The task is to find, among 12 crystals of three elements, one whose mean nearest-neighbour distance is 2.42 Å within 0.03 Å. Candidates are calculated one by one with LDA, using the unnamed code.

The following table gives the mean atomic mass, known already, for all candidates.

```json
[
  {"candidate": "LiCo2O4 (spinel)", "mean atomic mass (u)": 27},
  {"candidate": "InAlN2 (P-3m1)", "mean atomic mass (u)": 42},
  {"candidate": "Zn3CuO4 (C2/m)", "mean atomic mass (u)": 40},
  {"candidate": "Co5NiPd2 (P3m1)", "mean atomic mass (u)": 71},
  {"candidate": "Li3PSe4 (I-42m)", "mean atomic mass (u)": 46},
  {"candidate": "Ga2AsP (P3m1)", "mean atomic mass (u)": 61},
  {"candidate": "ZnCdTe2 (P-4m2)", "mean atomic mass (u)": 108},
  {"candidate": "LaMn2Ge (R-3m)", "mean atomic mass (u)": 80},
  {"candidate": "Ni2RuSi3 (P-4m2)", "mean atomic mass (u)": 50},
  {"candidate": "Ga2SeS (P-6m2)", "mean atomic mass (u)": 63},
  {"candidate": "CrAl10W (P312)", "mean atomic mass (u)": 42},
  {"candidate": "Zn2TeSe (P-4m2)", "mean atomic mass (u)": 84}
]
```

For crystals of three elements, earlier results link a higher mean atomic mass to a larger mean nearest-neighbour distance in most cases. The choice of the next candidate follows this rule.

A first calculation, for Zn3CuO4, yields a mean nearest-neighbour distance of 2.01 Å.

Below the target as it is, this result calls for a crystal with a higher mean atomic mass. The choice falls on LaMn2Ge, with 80 u, which gives 2.44 Å.

The crystal sought is therefore this one, found within the tolerance of the target after two runs.